## Search among crystals that contain gallium for a given minimum direct gap

Among 12 crystals that contain gallium, the workflow seeks one with a minimum direct gap within 0.1 eV of 3.4 eV, calculating the minimum direct gap with r2SCAN in the unnamed code for one candidate at a time. Known mean atomic mass for all candidates:

```
candidate    structure  mean atomic mass (u)
YSc2GaN4        I4/mmm                  38.1
Zn2GaPN4           I-4                  35.9
AlGa3SbP3         Pmm2                  56.4
AlGaIn2O6        P-6m2                  42.2
AlGaSe5            I-4                  70.2
Al5GaAs3P3        P3m1                  43.5
Ga2CuPSe2        I-4m2                  65.3
Ga7As6P            R3m                  69.2
GaIn6P7            R3m                  69.7
AlGa3Sb2As2         Cm                  78.7
AlGa2AsN2       C222_1                  44.9
ScGaIn2O6        P-6m2                  44.0
```

Within crystals that contain gallium, candidates with a higher mean atomic mass have mostly shown a smaller minimum direct gap in earlier results, which directs the selection.

Run 1: AlGa2AsN2, giving 1.3 eV. Since the value is too low, the next candidate is Zn2GaPN4, whose mean atomic mass is lower (35.9 u). Result: 3.4 eV. Zn2GaPN4 meets the target with 3.4 eV.